For W3MoO12 (P4), we searched for the biaxial strain in the (001) plane that brings the in-plane stress to 3.48 GPa, allowing a deviation of 0.30 GPa, using PET-OMAD-S as implemented in UPET. Runs are available at -2, -1, +1 and +2 % and at no other settings.

The first run, at +1 %, gives 1.32 GPa.

The value so far is too low. Since more stretching needs more tensile stress, the next run moved to +2 %, which gave 3.35 GPa.

The result falls within the tolerance, so this setting is the one we keep.